A chosen ionisation energy sought among films that contain tin

Sought among 10 films that contain tin: an ionisation energy of 4.13 eV, within 0.10 eV. Candidates are calculated one at a time with PBEsol in GPAW. The structures used had been relaxed with r2SCAN. Earlier calculations give the band gap of each candidate:

| candidate | crystal structure | film | band gap (eV) |
|---|---|---|---|
| ZnSnSb2(110) | I-42d | 4.4 Å | 0.564 |
| PbSnS2(010) | Amm2 | 6.2 Å | 0.818 |
| HfSnO4(110) | I4_1md | 7.2 Å | 2.240 |
| Sn3TeSe2(100) | Immm | 8.7 Å | 0.481 |
| NaSnP(11-20) | P6_3mc | 9.8 Å | 0.178 |
| Si3Ge2SnC2(11-20) | P3m1 | 7.2 Å | 0.340 |
| GeSnSeS(11-20) | R3m | 8.0 Å | 0.894 |
| Si3Sn(010) | Fmm2 | 19.3 Å, H-capped | 0.335 |
| SnSiO4(100) | P-42_1m | 6.8 Å | 1.999 |
| Cd2Sn3O8(110) | C2/m | 10.9 Å | 1.064 |

Among films that contain tin, those with a larger band gap have mostly had a higher ionisation energy in earlier results, which guides the search. For Cd2Sn3O8(110), the first candidate, ionisation energy is 6.74 eV. The value is above the target, so the next candidate has a smaller band gap. This is NaSnP(11-20) (0.178 eV), which gives 3.76 eV. Linear estimate: band gap of about 0.288 eV. Closest remaining candidate Si3Sn(010) (0.335 eV) gives 4.28 eV. After three runs, the search stops without a result. Its rule and the values found so far call for a band gap between 0.178 eV and 0.335 eV, and no candidate left to try lies in that range. The closest value, 4.28 eV, belongs to Si3Sn(010).